To find the number of layers at which the electron affinity of ZnH2O2 (P-3m1) comes to 1.62 eV (within 0.01 eV), I ran PBE+D3(BJ) calculations in the unnamed code. As for the grid, it covers 1, 2, 3 and 4 layers and nothing in between, since no other settings could be run.

A first run at 4 layers yields 1.48 eV. With the first run at the end of the range already too low, the search could only move one way. Running 2 layers gave 1.54 eV.

Continuing in the same direction to 1 layer gives 1.62 eV. That is within tolerance of the target, so the search stops here.